The question is which biaxial strain in the (001) plane brings the in-plane stress of Na2Mg2CS (P4mm) to −1.5 GPa, within 0.1 GPa. Calculations with PBEsol in VASP 6.6.1 answer it. The available settings are -1.5, -0.75, +0.75 and +1.5 %. No others can be run.

Run one is at −0.75 %. It gives −0.7 GPa. The value so far is too high. It is known that more stretching needs more tensile stress. This points to −1.5 %. The run there gave −1.5 GPa. This is close enough to −1.5 GPa. The search is complete.